## Adjusting biaxial strain in the (001) plane to reach a target volume per atom for CuPd3 (Cmmm)

I want the biaxial strain in the (001) plane that brings the volume per atom of CuPd3 (Cmmm) to 14.04 Å³, within 0.02 Å³, and I find it through MEAM calculations in LAMMPS. In this workflow I am limited to the settings -1.6, -0.8, 0, +0.8 and +1.6 %.

My first run is at 0 % and gives 13.84 Å³. So far the result has been too low. Stretching a crystal usually gives it more volume, which is why I chose +0.8 % for the next run. The result was 13.94 Å³. Drawing a straight line through the last two points, I expect the target at about +1.60 %. The run at +1.6 %, the nearest setting, gives 14.05 Å³. The value is within the tolerance, which completes the search in three runs.